FeCoB2 (P2_1/m): finding the strain along [010] under uniaxial stress that gives a chosen mean nearest-neighbour distance

This section determines the strain along [010] under uniaxial stress at which FeCoB2 (P2_1/m) attains a mean nearest-neighbour distance of 1.9568 Å, with a tolerance of 0.0004 Å. All runs use PBE in VASP. The available runs are limited to -1.5, -0.75, 0, +0.75 and +1.5 %.

At 0 %, the calculation yields 1.9587 Å. At this stage the value is too high. Because stretching a crystal usually moves its atoms apart, the search moves to -0.75 %. The result is 1.9569 Å. The tolerance is satisfied. The search therefore ends.